Sought: the share of S replaced by Te at which W2MoSe2S4 (single layer) has a band gap of 1.978 eV, within 0.030 eV. Calculations with HSE06@PBE in GPAW. Prior structure relaxation: r2SCAN. The available settings are limited to 0, 25, 50, 75 and 100 %.

At 100 %: 1.552 eV. With the value from the extreme setting too low, the search moves inward to 50 %, which gives 1.842 eV. A straight line through the last two results points to about 27 %. The nearest setting, 25 %, gives 1.966 eV. The search is complete after three runs, as this result lies within tolerance.